# Selecting a crystal by density among crystals of the CdI2 type that contain sulfur

This search looks among 8 crystals of the CdI2 type that contain sulfur for a density of 5.82 g/cm³, within 0.20 g/cm³, calculating one candidate at a time with PBE+D3(BJ) in VASP 6.6.1. For every candidate, the mean atomic mass is known in advance:

```
candidate  mean atomic mass (u)
TiS2                         37
PtS2                         86
ZrS2                         52
MoS2                         53
VS2                          38
SnS2                         61
WS2                          83
TaS2                         82
```

In earlier results for crystals of the CdI2 type that contain sulfur, crystals with a higher mean atomic mass mostly show a higher density, and the candidates are chosen accordingly.

Starting with ZrS2, the density comes out as 3.94 g/cm³.

Too low. Next comes SnS2, whose mean atomic mass is higher at 61 u, and it gives 4.48 g/cm³.

Drawing a straight line through the last two results points to a mean atomic mass of about 83 u. WS2, with 83 u, is nearest among those left and gives 7.88 g/cm³.

Since the result is too high, TaS2 is chosen for its lower mean atomic mass (82 u). It gives 7.33 g/cm³.

After four runs, no crystal matching the target of 5.82 g/cm³ was found. The results and the search rule place the required mean atomic mass between 61 u and 82 u. No remaining candidate lies in this interval. Closest so far: SnS2, with 4.48 g/cm³.